Goal: a density of 8.20 g/cm³ for ZrPbSeO2 (P4/mmm), within 0.07 g/cm³, by choosing the pressure. Method: MACE-MPA-0, run in MACE. Only the settings 0, 5, 10, 15 and 20 GPa are open to us.

First run: at 0 GPa, the result is 6.88 g/cm³.

So far the value is too low. We know that pressure raises the density. The search therefore moves to 10 GPa. The result is 7.63 g/cm³.

The direction was correct. The step was too short. At 15 GPa, further along, the value is 7.95 g/cm³.

A straight line through the last two runs reaches the target at about 18.9 GPa. The nearest available setting is 20 GPa. It gives 8.21 g/cm³.

That result is close enough to the target of 8.20 g/cm³. The search stops here.